The aim here is to find the pressure at which the band gap of MgTiO3 (R-3) comes to 5.013 eV, within 0.010 eV. Each step is an HSE03 calculation run in VASP 6.6.1. The geometries used here come from an earlier relaxation with PBEsol. Since calculations could be done at 0, 2.5, 5 and 10 GPa only, the question must be answered among these values.

Starting at 5 GPa, we find 4.989 eV. The result lies below the target, and the direction is not yet known, so we add a run at 0 GPa. It gives 4.947 eV. From a straight line through the two latest points, the target should lie at roughly 7.9 GPa. A run at 10 GPa, the nearest setting to this, yields 5.048 eV. So the search ends without a match. Between 5 GPa and 10 GPa the result passes through 5.013 eV, but neither setting lands within the tolerance. The nearer is 5 GPa (4.989 eV). Interpolating linearly, the target would be met at about 7.0 GPa.

The runs described above are listed below in the order in which they were carried out.

```
pressure (GPa),band gap (eV)
5,4.989
0,4.947
10,5.048
```